Among 12 films with (001) faces that contain palladium, one with a surface energy of 1.432 J/m², within 0.030 J/m², was searched for by calculating candidates one by one with EAM in LAMMPS 22 Jul 2025.

As a starting point, the following table gives the mean nearest-neighbour distance of each candidate from earlier calculations.

```
candidate,crystal structure,film,mean nearest-neighbour distance (Å)
AuPd(001),P2/m,4.6 Å,2.705
Ag2Pd(001),Immm,17.3 Å,2.801
Fe2CoPd(001),Cmcm,4.0 Å,2.448
Pd3Pt2(001),Immm,13.9 Å,2.694
NiPd(001),C2/m,8.6 Å,2.547
Pd2Pt3(001),C2/m,4.4 Å,2.667
Ni2Pd(001),C2/c,8.4 Å,2.534
FeCo2Pd2(001),C2/m,10.4 Å,2.511
Ni3Pd2(001),C2/m,10.9 Å,2.515
AuPd2(001),Cmcm,9.9 Å,2.741
NiPd3(001),C2/c,6.6 Å,2.627
Pd(001),Fd-3m,4.8 Å,2.552
```

Guided by earlier results for films with (001) faces that contain palladium, candidates were chosen on the basis that a larger mean nearest-neighbour distance mostly goes with a lower surface energy among them.

We began with Ni2Pd(001), whose surface energy comes out as 1.560 J/m². With the value above the target, we turned to NiPd(001), whose mean nearest-neighbour distance is larger at 2.547 Å, giving 1.810 J/m². For NiPd(001), the value departs from the target despite the rule of thumb, showing that the mean nearest-neighbour distance is not all that matters. We proceeded with the search. Being too high, the value calls for a larger mean nearest-neighbour distance. For Pd3Pt2(001), with 2.694 Å, the result is 1.759 J/m². Next, Ag2Pd(001) was chosen for its larger mean nearest-neighbour distance of 2.801 Å, since the previous value was too high. It yields 1.134 J/m². Assuming a linear relation between the last two points, the target corresponds to a mean nearest-neighbour distance of roughly 2.750 Å. Among the candidates left, AuPd2(001) is closest at 2.741 Å, and it yields 1.416 J/m². At 1.416 J/m², AuPd2(001) satisfies the condition.